Finding the pressure that gives CdSnO2 (P4/nmm) the lattice parameter c we want

This example shows how to search for the pressure that brings the lattice parameter c of CdSnO2 (P4/nmm) to 8.96 Å, within 0.02 Å. Each run is a PBEsol calculation in VASP. We are limited to a fixed set of settings here, namely 0, 1.5, 3, 4.5 and 6 GPa, so no other values can be chosen.

We begin at 0 GPa, which gives 9.27 Å. So far the value is too high. Since pressure usually shortens the lattice parameters, the next setting to try is 1.5 GPa, which gives 9.16 Å.

Using a linear estimate based on the last two runs, the target should lie at about 4.2 GPa. We try 4.5 GPa, the nearest available setting, which gives 9.01 Å. The last two runs define a straight line, which crosses the target near 5.5 GPa. The closest setting on offer is 6 GPa. It gives 8.96 Å. This is within the tolerance, so the search ends here.